# Picking one of the films that contain antimony to match an electron affinity

Target: electron affinity equal to 4.5 eV within 0.1 eV, among 12 films that contain antimony. Method PBE, code VASP 6.6.1, one candidate per run.

For reference, here is the mean nearest-neighbour distance of every candidate, taken from earlier calculations:

```
candidate,crystal structure,film,mean nearest-neighbour distance (Å)
Na2La2Sb2O(100),Imm2,9.4 Å,2.6870
Sb4Te3Se3(010),C2/m,4.2 Å,2.6660
CoSbS(001),P2_13,8.8 Å,2.2973
Ba2AgSb(110),Heusler,5.9 Å,3.4517
Ga3Sb2P(100),I-4m2,4.2 Å,2.4908
Ga5SbAs4(11-20),R3m,4.1 Å,2.4562
Al3Ga2InSb6(10-10),P31m,20.0 Å,2.6947
TlSbTe2(11-20),R-3m,4.5 Å,2.9533
NaSbSeS(11-20),R3m,8.1 Å,2.5860
Al2GaSb3(11-20),P3m1,4.4 Å,2.6438
BiSb3Te4S2(010),Cm,4.2 Å,2.6551
AlGaSbAs(11-20),R3m,10.6 Å,2.5250
```

Previous results for films that contain antimony say that a larger mean nearest-neighbour distance mostly means a smaller electron affinity, at least within this group. The search relies on that.

1. First candidate: TlSbTe2(11-20), with an electron affinity of 3.5 eV.
2. The result is too low. Ga5SbAs4(11-20), whose mean nearest-neighbour distance is 2.4562 Å and so smaller, gives 3.8 eV.
3. Below target, so the next candidate has a smaller mean nearest-neighbour distance: CoSbS(001) at 2.2973 Å. It gives 4.6 eV.

CoSbS(001) meets the target with 4.6 eV, after three runs.